Which of 11 crystals that contain hafnium has a formation energy of -3.122 eV/atom, to within 0.100 eV/atom? Each candidate is calculated in turn with r2SCAN in the unnamed plane-wave code. Previously calculated values of the volume per atom are as follows for each candidate.

```
candidate,volume per atom (Å³)
HfMo2N (Cmmm),14.52
Zr2HfGeO8 (Amm2),11.01
Hf2SiGeO8 (I-4m2),11.20
ZrHfSi2O8 (I-4m2),10.86
Hf6TaC4N3 (R3m),11.97
ZrHfTiN3 (Imm2),11.14
Zr2HfSnSe2O6 (Fmm2),15.73
ZrHfTi2Pb4O12 (I4mm),13.58
HfTiNb2Si8 (Cm),15.06
HfSe2 (Pca2_1),22.92
Zr2HfO6 (Immm),10.92
```

Earlier results for crystals that contain hafnium show that those with a larger volume per atom mostly have a higher formation energy, which guides the choice of candidate.

The first calculation, for HfTiNb2Si8, gives a formation energy of -0.469 eV/atom. This is too high, so a crystal with a smaller volume per atom is tried next: ZrHfSi2O8, whose volume per atom is 10.86 Å³. It gives -3.438 eV/atom. The last two results, joined by a straight line, reach the target at a volume per atom of approximately 11.31 Å³. The next candidate is therefore Hf2SiGeO8 (11.20 Å³), giving -3.123 eV/atom. This is the crystal being sought, so the search ends here.